**Screening point defects in crystals that contain mercury for a given change in volume per atom**

The task is to find, among 14 point defects in crystals that contain mercury, a crystal with a change in volume per atom of -0.7 %, within 0.1 %. We calculate the change in volume per atom for one candidate after another, with r2SCAN+D3(BJ)-ATM in the unnamed plane-wave code. Earlier calculations provide the distance to the site's neighbours of every candidate, which we collect here.

```
candidate      crystal structure                                                               defect  mean distance to neighbours (Å)
HgO                         Pnma                                           Au-doped, cell of 32 atoms                           2.0360
HgSe                         R3m  As-doped, −1.2% biaxial strain in the (111) plane, cell of 32 atoms                           2.5378
Ag2HgSiTe2Se2                 C2                                           Li-doped, cell of 32 atoms                           2.6620
Zn2CdHgTe2Se2                 Pm                                                               25% Sb                           2.9265
HgS                  zinc blende                                           As-doped, cell of 54 atoms                           2.4921
Mg2Zn2Hg3Te7                  Cm                                           In-doped, cell of 28 atoms                           2.8840
HgTe                 zinc blende                                           Zr-doped, cell of 32 atoms                           2.8267
Mg2ZnCd2HgTe6                 C2                                           Bi-doped, cell of 36 atoms                           3.0389
Cd2Hg3Te3Se2                  Cm                                           Sb-doped, cell of 30 atoms                           2.7323
ZnCdHgS3                      Cm                                           Cl-doped, cell of 36 atoms                           2.7721
SrHg                   CsCl type                                           In-doped, cell of 32 atoms                           3.4500
Ag2HgSiS4                  I-42m                                           Ga-doped, cell of 32 atoms                           2.4718
Ga2HgSe4                     I-4                                                               25% Bi                           2.7688
CuAgHgSiSe4                  I-4                                           Cd-doped, cell of 32 atoms                           2.6820
```

In earlier results for point defects in crystals that contain mercury, crystals whose distance to the site's neighbours is larger mostly have a change in volume per atom that is larger. This gives us a reasonable order in which to try the candidates.

Our starting candidate is Cl-doped ZnCdHgS3. Its change in volume per atom turns out to be 1.7 %. Since the value is too high, the next candidate should have a smaller distance to the site's neighbours. We take Ga-doped Ag2HgSiS4, with 2.4718 Å, which gives -0.7 %. This is close enough to the target, so we have found the crystal in question.